Using PBEsol in Quantum ESPRESSO 7.5, we vary the biaxial strain in the (001) plane for SrTiO3 (cubic perovskite) until its density comes to 5.17 g/cm³, within 0.02 g/cm³. Runs are possible only at the following settings: 0, +1.5, +3 and +4.5 %.

We start at +1.5 % and obtain 5.06 g/cm³. Our value is too low. It is known that stretching a crystal usually lowers its density. Following that, we try 0 % and obtain 5.16 g/cm³. The result lies within the tolerance, and the search is done after two runs.